Biaxial strain in the (100) plane as a means of setting the minimum direct gap of Si3Ge3N8 (Cc)

This entry records the search for the biaxial strain in the (100) plane at which the minimum direct gap of Si3Ge3N8 (Cc) reaches 4.710 eV, within 0.010 eV. Each run is an HSE06@PBE calculation performed in GPAW. All structures used here were previously relaxed with PBE. Calculations are available only at the following settings: -1, 0, +1 and +2 %.

Starting at 0 %, the value obtained is 4.650 eV. Being too low, this value calls for a second run, since the direction cannot be inferred from one point. At +2 % the result is 4.433 eV. Linear estimation from the two latest results suggests a setting of about -0.6 %. The nearest one available, -1 %, returns 4.705 eV. This meets the target: at -1 % the value is 4.705 eV, after three runs in total.